At which biaxial strain in the (100) plane does the band gap of BaTiO3 (Amm2) reach 2.21 eV, within 0.02 eV? Calculations with LDA in ABINIT answer the question. The crystal structures had been relaxed with PBEsol before these calculations. Calculations are available only at -2, -1, 0, +1 and +2 %.

Starting at 0 %, the result is 2.11 eV.

That is too low. To find out which way the value moves, a second run is made at +1 %, and it gives 2.22 eV.

This meets the target of 2.21 eV within the tolerance, which ends the search.